**Li2CO3 (C2/c): adjusting share of O replaced by S to reach a given band gap**

Target: a band gap of 1.843 eV for Li2CO3 (C2/c), to within 0.070 eV, by varying the share of O replaced by S. Calculations were done with PBEsol in VASP 6.6.1. The settings open to us are limited to 0, 16.7, 66.7, 83.3 and 100 %.

At 16.7 % the result is 3.597 eV.

The value lies above the target, so a second point at 66.7 % was calculated to fix the direction. It gives 1.866 eV.

That meets the tolerance, and the search finishes after two runs.